Screening of crystals that contain sulfur with respect to maximum zone-centre phonon frequency without LO shift

For a set of 8 crystals that contain sulfur, a candidate with a maximum zone-centre phonon frequency without LO shift of 310 cm⁻¹, within 7 cm⁻¹, was sought. The calculations were performed with UPET and PET-OMat-S, one candidate at a time.

Earlier calculations provide the volume per atom for every candidate. These values are given below.

```
candidate          volume per atom (Å³)
Hg2Pb2SeS3 (P3m1)                 32.36
Sn4Se3S5 (Cm)                     25.59
TiHS2 (Cmcm)                      15.34
Zn3Hg5Se7S (R3m)                  27.54
Pb5SeS4 (C2/m)                    27.65
Mg3HgSe2S2 (Cm)                   25.83
Cu5SeS4 (R3m)                     18.20
AlAgSeS (Cc)                      23.35
```

Earlier results for crystals that contain sulfur show that those with a larger volume per atom mostly have a lower maximum zone-centre phonon frequency without LO shift. This trend was used to guide the choice of candidates.

The calculation for Zn3Hg5Se7S, chosen as the first candidate, yielded 245 cm⁻¹. The result lay below the target. Accordingly, a candidate with a smaller volume per atom was selected, namely Mg3HgSe2S2 (25.83 Å³), which gave 314 cm⁻¹. Agreement within the tolerance was thereby obtained, and the search among the crystals was ended after two runs.